To find the biaxial strain in the (0001) plane that gives LiHF2 (R-3m) a band gap of 11.20 eV (within 0.02 eV), we ran a series of PBE0@PBE calculations in GPAW 26.7.0. Keep in mind that the geometries come from an earlier relaxation with PBE. For this question, the choice is limited to -2, -1, 0, +1 and +2 %, since those are the only settings at which runs are possible.

A first calculation at 0 % returns 11.11 eV. The value is below the target. With only one point we cannot tell the direction, so we try +2 %, which gives 10.91 eV. From a linear estimate through the last two points, the target should be reached at roughly -0.9 %. Running at the nearest setting, -1 %, gives 11.19 eV. That result is close enough to the target, and the search ends.

The following table gives each run in turn, in the same order as they were made.

```
strain (%),band gap (eV)
0,11.11
2,10.91
-1,11.19
```